At which strain along [001] under uniaxial stress does the volume per atom of Ni3Cu3Sn2 (Pm) reach 13.500 Å³, within 0.008 Å³? We answer this with MACE-MPA-0 calculations in MACE. The available runs cover -1.5, -0.75, 0, +0.75 and +1.5 %, and no other settings.

Starting at 0 %, we obtain 13.576 Å³. At this point the result is too high, and stretching a crystal usually gives it more volume. The search therefore continues with -1.5 %, which yields 13.496 Å³. This is within the tolerance, so the search ends here.